Here is how I looked for the pressure that brings the mean nearest-neighbour distance of SiO2 (P3_221) to 1.53 Å, within 0.01 Å. All runs used Vashishta in LAMMPS. For the setting itself, the options are limited to 0, 4, 8 and 12 GPa.

The first run, at 8 GPa, gave 1.55 Å. With the current value too high, and given that pressure usually brings the atoms closer together, the sensible next step was 12 GPa. It produced 1.53 Å. With that, the target of 1.53 Å is met within the tolerance, and the search is done.